It was to be found at which biaxial strain in the (100) plane the mean nearest-neighbour distance of ZnBeCd2Se4 (Pm) comes to 2.418 Å, within 0.001 Å. For this, calculations were run with PBE in VASP. Only -0.75, 0, +0.75 and +1.5 % are available as settings for these runs.

The search was started at +0.75 %, where 2.424 Å was obtained. So far the value is too high. The next setting, 0 %, was picked on the side indicated by the fact that stretching a crystal usually moves its atoms apart, and it gave 2.418 Å. This lies within the tolerance, and the search was stopped after two runs.